Screening crystals of space group Cm for a target longitudinal speed of sound

To identify which of 9 crystals of space group Cm has a longitudinal speed of sound of 6.2 km/s, within 0.1 km/s, candidates are calculated singly with PET-OMat-S in UPET. The mean nearest-neighbour distance of each candidate is known from earlier calculations and is listed below.

| candidate | mean nearest-neighbour distance (Å) |
|---|---|
| Hf2Ta3CN4 | 2.1890 |
| WMo2C3 | 2.1985 |
| Si8SnC3 | 2.0533 |
| Ga3SbAsP | 2.4621 |
| NbW3Si7Ge | 2.6359 |
| Cd5HgTe5S | 2.7732 |
| AlGa4As5 | 2.4886 |
| GaIn5As6 | 2.6012 |
| ScAlInBP4 | 2.2302 |

Earlier results for crystals of space group Cm show that a larger mean nearest-neighbour distance mostly comes with a lower longitudinal speed of sound. This trend guides the choice of candidates. For GaIn5As6, the first candidate, the longitudinal speed of sound comes out as 4.0 km/s. The value lies below the target, so ScAlInBP4, whose mean nearest-neighbour distance is smaller at 2.2302 Å, is calculated next. It gives 5.9 km/s. A linear estimate based on the last two results points to a mean nearest-neighbour distance of about 2.1716 Å, and Hf2Ta3CN4, the nearest remaining candidate at 2.1890 Å, yields 5.5 km/s. For Hf2Ta3CN4, the result departed from the target, in contrast to the expected trend. This shows that the mean nearest-neighbour distance alone does not decide the result. The search continues. Since the value falls short of the target, a crystal with a smaller mean nearest-neighbour distance is chosen next. This is Si8SnC3, at 2.0533 Å, which gives 6.2 km/s. This lies inside the tolerance, which identifies this crystal as the one sought.